A search over the strain along [110] under uniaxial stress for a target volume per atom of Ba2MnReSb4 (I-4m2)

The target is a volume per atom of 29.491 Å³ for Ba2MnReSb4 (I-4m2), with a tolerance of 0.020 Å³. The setting to be varied is the strain along [110] under uniaxial stress. All runs use PBE in VASP 6.6.1. Calculations are available only at the following settings: -0.75, 0, +0.75 and +1.5 %.

A first calculation at 0 % yields 29.389 Å³.

The current value is too low. We recall that stretching a crystal usually gives it more volume. This points to +1.5 % as the next setting, and the calculation gives 29.616 Å³.

Drawing a straight line through the last two points, we expect the target near +0.67 %. The run at +0.75 %, the nearest setting, gives 29.502 Å³.

This is within the tolerance. No further run is needed.